This search looks for the strain along [001] under uniaxial stress that brings the volume per atom of LaScFe4 (F-43m) to 14.958 Å³ within 0.009 Å³. All runs use PBEsol in VASP 6.6.1. The available settings were limited to 0, +1, +2 and +3 %.

The search begins at 0 %, with a result of 14.854 Å³. The value so far is too low. Since stretching a crystal usually gives it more volume, the next setting is +1 %, which gives 14.897 Å³.

The last two runs, joined by a straight line, point to about +2.4 %. The run is made at +2 %, the nearest available setting, with a result of 14.941 Å³. Further along in the same direction, the run at +3 % gives 14.987 Å³. Between +2 % and +3 %, two neighbouring settings, the result passes through 14.958 Å³, but neither one lies within the tolerance. The nearest result is 14.941 Å³ for +2 %. A straight line between them would reach the target at roughly +2.4 %.